The goal is a volume per atom of 10.680 Å³ for MgCuO2 (P-6m2), within 0.020 Å³. We change the biaxial strain in the (0001) plane and calculate the volume per atom with r2SCAN, using the unnamed plane-wave code. Pick the setting from this list: -1, 0, +1 and +2 %. Other values cannot be run.

The search starts at 0 %, with a result of 10.824 Å³.

The current value is too high. Because stretching a crystal usually gives it more volume, the next setting is -1 %. This run gives 10.692 Å³.

This is close enough to 10.680 Å³. We stop after two runs.